The aim is to find, among 13 films that contain germanium, one with an ionisation energy of 4.576 eV within 0.070 eV. Candidates are calculated one by one using HSE06 in VASP 6.6.1. These calculations start from structures that had already been relaxed with PBEsol.

Values of band gap from earlier calculations are available for all candidates:

| candidate | crystal structure | film | band gap (eV) |
|---|---|---|---|
| SiGe(110) | zinc blende | 9.8 Å, H-capped | 1.73 |
| CdCu2GeSe4(100) | I-42m | 14.3 Å | 1.41 |
| GeSnTeSe(010) | R3m | 8.4 Å | 0.99 |
| Ge3Br(111) | – | 10 Å, H-capped, Br at the surface | 0.96 |
| SiGe5C6(10-10) | P31m | 9.5 Å | 0.87 |
| Si3Ge(11-20) | P3m1 | 5.8 Å, H-capped | 2.90 |
| Mg3Ge2O5(001) | – | 10 Å, Ge at the surface | 2.71 |
| Sc2Ge2Te3Se2(010) | Cm | 5.7 Å | 1.88 |
| Si2Ge(100) | C2/m | 11.7 Å, H-capped | 1.66 |
| Sc2GeS4(100) | I-4m2 | 5.2 Å | 1.77 |
| SiGe3Cl(010) | – | 13 Å, H-capped, Cl at the surface | 0.97 |
| HfPtGe(110) | half-Heusler | 10.8 Å | 0.33 |
| ZrPtGe(110) | half-Heusler | 8.7 Å | 0.34 |

Among films that contain germanium, a larger band gap has mostly gone with a higher ionisation energy in earlier results. The search uses this to decide which candidate to try.

The search starts with Si3Ge(11-20). Its ionisation energy comes out at 5.598 eV. Since the value is too high, Si2Ge(100) is tried next because of its smaller band gap of 1.66 eV. Its result is 4.988 eV. From the last two results, a linear estimate places the target at about 0.82 eV in band gap. Among those left, SiGe5C6(10-10) is nearest, with 0.87 eV, and returns 4.884 eV. The result lies above the target. We therefore move to a smaller band gap and try ZrPtGe(110) (0.34 eV), which gives 4.144 eV. After four runs, the workflow stops without finding a suitable crystal. The rule that guided the search, taken together with the values obtained, places the required band gap between 0.34 eV and 0.87 eV. No untried candidate lies within that interval. The nearest value came from SiGe5C6(10-10), with 4.884 eV.